In this section I look for the share of Hf replaced by Ti that brings the mean nearest-neighbour distance of Hf (hcp) to 2.9811 Å, within 0.0100 Å, with calculations done in UPET at the PET-MAD-S 1.6 level. Only the settings 0, 25, 50, 75 and 100 % were available for the runs.

The search begins at 25 %, where the result is 3.0643 Å. This value is higher than the target, and to find out which way to go a second run was made at 0 %, which gives 3.1399 Å. According to a straight line through the last two points, the target lies at about 53 %. The nearest setting that can be used is 50 %, which gives 2.9867 Å. This value is sufficiently close to the target, and so no further runs were needed.